### Target minimum direct gap among crystals that contain germanium

The aim is to find, among 11 crystals that contain germanium, a crystal whose minimum direct gap is 0.836 eV within 0.100 eV. Each candidate is calculated in turn with PBEsol in GPAW 26.7.0.

Previous calculations give the formation energy of all candidates. They are shown in the following table.

| candidate | formation energy (eV/atom) |
|---|---|
| Si6Ge7Sn (C2) | 0.0352 |
| Ru4Si3Ge (R3) | -0.5833 |
| Ge4PbTe3Se2 (Cm) | -0.1918 |
| Mg2GeO4 (I-42d) | -2.3181 |
| Sc2GeTe4 (I-4m2) | -0.8184 |
| GePbH2O4 (I-42d) | -1.3498 |
| TiGeO4 (I4_1/a) | -2.3200 |
| Ge3Sn3Te3SeS2 (Cm) | -0.2621 |
| RbLiGe2 (Imm2) | 0.1751 |
| HfGeO3 (Amm2) | -2.4099 |
| SiGeO4 (P-6m2) | -2.1059 |

Earlier results for crystals that contain germanium show that those with a higher formation energy mostly have a smaller minimum direct gap. This guides the choice among the candidates.

1. The search starts with TiGeO4, which gives 2.676 eV.
2. This result is too high, so the next candidate should have a higher formation energy. It is GePbH2O4, with a formation energy of -1.3498 eV/atom, and gives 3.981 eV.
3. Against expectation, the result for GePbH2O4 is further from the target. The formation energy gives only a rough guide. Since the value is too high, RbLiGe2 is taken next for its higher formation energy of 0.1751 eV/atom. The result is 0.797 eV.

The result agrees with the target of 0.836 eV within the tolerance. This crystal is the one looked for.